For Na2Bi2SO3 (Imm2), the pressure is sought at which the lattice parameter a equals 4.714 Å to within 0.005 Å. The runs were made in MACE with MACE-MPA-0. Only the settings 0, 1, 2 and 4 GPa are available for the runs.

A first run was made at 0 GPa, giving 4.730 Å. It is known that pressure usually shortens the lattice parameters. As the current value is too high, 1 GPa is chosen for the next run, and a value of 4.703 Å is obtained. No available setting meets the tolerance. The results for the neighbouring settings 0 GPa and 1 GPa enclose the target of 4.714 Å, and the closer of the two is obtained with 1 GPa, at 4.703 Å. Linear interpolation between them places the target at about 0.6 GPa.